Using optB88-vdW calculations in SIESTA 5.4.2, one crystal at a time, we look among 11 crystals of three elements for a density of 6.20 g/cm³, within 0.30 g/cm³. Before any calculation, the mean atomic mass of all candidates is known. It is listed below.

```
candidate,structure,mean atomic mass (u)
La2Ag3Pt3,Amm2,148.33
HfW3O8,C2/m,71.50
LaAlO3,cubic perovskite,42.78
Mn2SbBr,P3m1,77.89
HfVSi2,Pmmm,71.40
Zn2GeO4,Cmmm,38.20
ZrSiO4,P-3m1,30.55
CrWO6,Amm2,41.48
LiSi2N3,Cmc2_1,17.52
NbRuSb,half-Heusler,105.25
MgGeO3,C2/m,28.99
```

Earlier results give a useful hint here. For crystals of three elements, a higher mean atomic mass mostly goes together with a higher density, so we can use the mean atomic mass of each candidate to guide the choice.

We start with CrWO6, for which the calculation gives 4.99 g/cm³.

This is too low, so we turn to a crystal with a higher mean atomic mass: HfVSi2, whose mean atomic mass is 71.40 u. It gives 7.60 g/cm³.

If the last two results are joined by a straight line, the target falls at a mean atomic mass of about 55.35 u. The remaining candidate closest to this is LaAlO3, with 42.78 u, and we find 6.37 g/cm³.

This crystal is therefore the one we were looking for.